Search over pressure for a target c-axis Drude plasma energy of Cd (hcp)

This search looked for the pressure that brought the c-axis Drude plasma energy of Cd (hcp) to 9.091 eV, within 0.040 eV, using PBEsol calculations in Quantum ESPRESSO. The settings open to the runs were limited to 0, 2, 4 and 8 GPa.

The first calculation was done at 0 GPa and gave 8.653 eV.

The value from the first run, made at the edge of the available settings, was too low. This left settings on one side only. 4 GPa came next and gave 9.089 eV. The result matched the target of 9.091 eV within the tolerance, and no further runs were made.